Control of the mean nearest-neighbour distance of GaInN2 (R3m) by biaxial strain in the (0001) plane

Using VASP with PBE, we search for the biaxial strain in the (0001) plane that brings the mean nearest-neighbour distance of GaInN2 (R3m) to 1.9956 Å within 0.0020 Å. The accessible settings are restricted to -3.6, -2.4, -1.2 and 0 %.

Starting at 0 % gives 2.0166 Å.

With the value too high, the next step follows from physics: stretching a crystal usually moves its atoms apart. Hence −2.4 %, giving 1.9988 Å.

The step went the right way but not far enough, so −3.6 % follows. It gives 1.9900 Å.

No available setting reaches the target of 1.9956 Å within tolerance. The results for the neighbours −3.6 % and −2.4 % lie on either side, with −2.4 % closest at 1.9988 Å. A straight line between them meets the target at about −2.8 %.

The complete sequence of runs is given in the following table.

```
strain (%)	mean nearest-neighbour distance (Å)
0	2.0166
-2.4	1.9988
-3.6	1.9900
```